## Fermi velocity of HfWCN (P3m1) as a function of strain along [0001] under uniaxial stress

For HfWCN (P3m1), the strain along [0001] under uniaxial stress that gives a Fermi velocity of 3.56 ×10⁵ m/s within 0.01 ×10⁵ m/s is determined with PBEsol, using GPAW. The available settings are limited to 0, +0.5, +1 and +1.5 %.

The first run, at 0 %, gives 3.63 ×10⁵ m/s.

The first run was made at one end of the available settings, and its value was too high. Only settings on one side remain, so +1 % was run next. It gave 3.56 ×10⁵ m/s. The tolerance is met, and the search is concluded after two runs.